**MoTe2 (single layer): finding the share of Te replaced by Se that gives the wanted ionisation energy**

I want to know at which share of Te replaced by Se the ionisation energy of MoTe2 (single layer) reaches 5.83 eV, within 0.02 eV. I answer this with PBE0@PBE calculations in GPAW 26.7.0. The crystal structures were relaxed beforehand with PBE, not with the method used here. The available runs cover 0, 33.3, 66.7 and 100 % and nothing in between.

At 33.3 % the result is 5.43 eV. That is too low, and one run does not tell me which way to go, so I try 66.7 % next. It gives 5.56 eV.

Since the last step fell short, I continue to 100 % and get 5.82 eV. This lies close enough to the target of 5.83 eV, and I stopped after three runs.